## Finding the strain along [0001] under uniaxial stress that gives AlN (wurtzite) a target minimum optical phonon frequency

The question here is at which strain along [0001] under uniaxial stress the minimum optical phonon frequency of AlN (wurtzite) reaches 199 cm⁻¹, within 1 cm⁻¹, and we answer it with MEAM calculations in LAMMPS. The calculations can only be carried out at -1.6, -0.8, 0, +0.8 and +1.6 %, so the answer has to come from among these settings.

Starting from 0 %, the result is 195 cm⁻¹.

Because the result is too low and the trend is not yet known, a second calculation follows at +0.8 %, with 189 cm⁻¹.

The linear estimate from the last two runs is about -0.53 %. The closest setting we can use is -0.8 %, which yields 202 cm⁻¹.

The target of 199 cm⁻¹ lies between the results for -0.8 % and 0 %, two neighbouring settings, and neither is close enough to count. The search therefore ends with -0.8 % as the closest setting, at 202 cm⁻¹. Linear interpolation between the two results suggests the target would be reached at about -0.46 %.